Here the pressure is varied until the lattice parameter a of SnS2 (CdI2 type) lies within 0.003 Å of 3.601 Å. Every run uses PBE+D3(BJ) and the program GPAW 26.7.0. We are restricted to the settings 0, 1.5, 3, 4.5 and 6 GPa, since runs are possible at these and at no others.

Starting at 4.5 GPa, the result is 3.613 Å. It is known that pressure usually shortens the lattice parameters. With the present result too high, that points us towards 6 GPa, and the calculation there gives 3.599 Å. That result is close enough to the target of 3.601 Å, and the search ends after two runs. Interpolated between the runs, the setting for exactly 3.601 Å comes out at about 5.79 GPa.